A search among crystals of two elements for a given Young's modulus

The goal is a Young's modulus of 110.83 GPa, within 10.00 GPa. We test 10 crystals of two elements one by one, using AM05 in SIESTA. Earlier calculations give the mean nearest-neighbour distance of each candidate:

| candidate | structure | mean nearest-neighbour distance (Å) |
|---|---|---|
| KCl | rock salt | 3.18 |
| PbO | rock salt | 2.61 |
| KH | rock salt | 2.85 |
| WN2 | P6_3/mmc | 1.64 |
| NaH | rock salt | 2.42 |
| LuAu | CsCl type | 3.01 |
| LiH | rock salt | 2.01 |
| LiGa | Fd-3m | 2.68 |
| AlNi | R-3m | 2.49 |
| AlRh | CsCl type | 2.58 |

Earlier results for crystals of two elements show that a larger mean nearest-neighbour distance mostly goes with a lower Young's modulus. This guides the choice.

The first candidate is LiGa. Its Young's modulus comes out at 82.14 GPa.

Since the value is too low, we try PbO. Its mean nearest-neighbour distance of 2.61 Å is smaller. The result is 106.02 GPa.

This crystal is the one sought, and the search stops.